At which pressure does the density of Pd (fcc) reach 12.366 g/cm³, within 0.020 g/cm³? We answer this with MEAM calculations in LAMMPS. Runs are possible only at 0, 2, 4, 6 and 8 GPa.

The first run, at 0 GPa, gives 12.017 g/cm³. The current result is too low. It is known that pressure raises the density. This points to 2 GPa, which gives 12.137 g/cm³. A straight line through the last two runs reaches the target at about 5.8 GPa. The nearest available setting is 6 GPa. It gives 12.361 g/cm³. This value is within the tolerance of the target. The search took three runs in total.